### Finding the pressure that gives Pd (fcc) a chosen density

Calculations in GPAW 26.7.0 with r2SCAN are used here. They should find the pressure at which Pd (fcc) reaches a density of 11.946 g/cm³, within 0.020 g/cm³. We may pick from 0, 1.5, 3 and 6 GPa. No other setting can be run.

At 0 GPa, the first run gives 11.771 g/cm³. Here the result is too low. It is known that pressure raises the density. Following this, we try 3 GPa. It yields 11.954 g/cm³.

It meets the tolerance. In total the search took two runs. Exactly 11.946 g/cm³ lies at about 2.87 GPa, interpolated between runs.